To find which of 8 films that contain scandium has a maximum atomic spin moment of 4.034 μB within 0.100 μB, calculations with PBE in VASP were carried out candidate by candidate.

The candidates are listed below together with their density of states near the Fermi level, as determined in earlier calculations.

```
candidate          crystal structure                     film  DOS within 0.2 eV of the Fermi level (states/eV per atom)
Sc4V3In2N9(10-10)                  –   8 Å, In at the surface                                                      0.320
ScTaFeCo(110)                   P4mm                    4.3 Å                                                      1.103
ScTaCo2(110)                  P4/mmm                    8.7 Å                                                      0.694
ScHfCo2(110)                 Heusler                    6.7 Å                                                      0.798
Sc2Mn3Pt5Sb5(110)                  –  11 Å, Sc at the surface                                                      0.329
GdScSb2(001)                       –  12 Å, Gd at the surface                                                      0.199
La2ScFeO6(11-20)               P-6m2                    5.7 Å                                                      0.214
Lu2Sc4V3N9(10-10)                  –   8 Å, Lu at the surface                                                      0.362
```

For films that contain scandium, earlier results indicate that the maximum atomic spin moment is mostly smaller where the density of states near the Fermi level is higher. This was taken into account when the candidates were chosen.

1. For ScHfCo2(110), the first candidate, the calculation gave 0.015 μB.
2. This result is too low, so a candidate with a lower density of states near the Fermi level was taken next: La2ScFeO6(11-20), with a density of states near the Fermi level of 0.214 states/eV per atom. It gave 3.486 μB.
3. As the value fell short of the target, GdScSb2(001), whose density of states near the Fermi level is lower at 0.199 states/eV per atom, was calculated next and gave 6.785 μB.

The search for a crystal with a target of 4.034 μB ended without success. It was inferred from the results and from the guiding rule that the density of states near the Fermi level of such a crystal should lie between 0.199 states/eV per atom and 0.214 states/eV per atom. No untried candidate was available in this range, and the closest result recorded was La2ScFeO6(11-20)'s, at 3.486 μB.